Finding the share of Al replaced by Ga at which Al2O3 (R-3c) reaches a target mean nearest-neighbour distance

Here the share of Al replaced by Ga is varied until the mean nearest-neighbour distance of Al2O3 (R-3c) comes to 1.882 Å, allowing 0.004 Å either way. Each run is a revM06 calculation in VASP. Only the following settings can be run: 0, 25, 50, 75 and 100 %.

At 100 % the result is 1.916 Å. At an end of the range, the first value was too high. There is nothing further out to try, so the search steps inward to 75 %, where the value is 1.893 Å. The change was in the right direction, only too small. Continuing to 50 % gives 1.872 Å. The neighbouring settings 50 % and 75 % give results on either side of 1.882 Å, but both miss the tolerance, and there is nothing in between to try. The better of the two is 50 %, with 1.872 Å. Linear interpolation between them suggests the target would be reached at about 62 %.